### Finding the pressure at which Si (Cmcm) reaches the wanted lattice parameter a

Using PBE in VASP, we search for the pressure at which the lattice parameter a of Si (Cmcm) equals 3.762 Å within 0.006 Å. Runs are possible only at 0, 2, 4, 6 and 8 GPa.

The first result, at 0 GPa, is 3.852 Å. The value so far is too high. Since pressure usually shortens the lattice parameters, the next run used 4 GPa, which gave 3.789 Å. By a straight line through the last two points, the target lies near 5.7 GPa. At 6 GPa, the closest available, the result is 3.761 Å. The result meets the target of 3.762 Å within tolerance, and the search is complete.